The aim is to find, among 8 crystals that contain phosphorus, one with a minimum direct gap of 4.704 eV (tolerance 0.200 eV). Each candidate is calculated in turn with revPBE+D3(BJ) in Quantum ESPRESSO 7.5. The geometries come from an earlier PBEsol relaxation. The known mean atomic mass of each candidate:

```
candidate          mean atomic mass (u)
CuBiPCl (Pmn2_1)                  84.74
AlPO4 (P2_1)                      20.33
Al4SbAs2P (P3m1)                  51.31
BaLi2MgAsPO8 (P3)                 29.24
Al6AsP5 (P3m1)                    32.64
Al2GaAsP2 (P3m1)                  43.43
Li2MgPbAsPO8 (P3)                 34.23
In6AsP5 (P3m1)                    76.56
```

Earlier results for crystals that contain phosphorus show that those with a higher mean atomic mass mostly have a smaller minimum direct gap, which guides the choice.

First up is In6AsP5: 0.414 eV.

Below the target, hence BaLi2MgAsPO8 next, whose mean atomic mass of 29.24 u is lower. Result: 4.648 eV.

This lies close enough to the target of 4.704 eV, which makes this crystal the answer.